Setting the mean nearest-neighbour distance of NbMo3Se4S4 (P3m1) by means of biaxial strain in the (0001) plane

The mean nearest-neighbour distance of NbMo3Se4S4 (P3m1) depends on the biaxial strain in the (0001) plane. The aim is a value of 2.499 Å, within 0.002 Å. The runs use PBE+D3(BJ) in GPAW. Calculations are available only at 0, +1.5, +3 and +4.5 %.

At +1.5 %, the first run gives 2.481 Å.

A result that is too low calls for a change of setting. The change is chosen because stretching a crystal usually moves its atoms apart. +4.5 % is taken next. It yields 2.504 Å.

The target lies between the results at +1.5 % and +4.5 %. The next run is at +3 %, between the two. It gives 2.492 Å.

The search ends without a match. The results for the adjacent settings +3 % and +4.5 % bracket the target of 2.499 Å. Both miss the tolerance. The nearer result is 2.504 Å, from +4.5 %. A straight line between them crosses the target at about +3.9 %.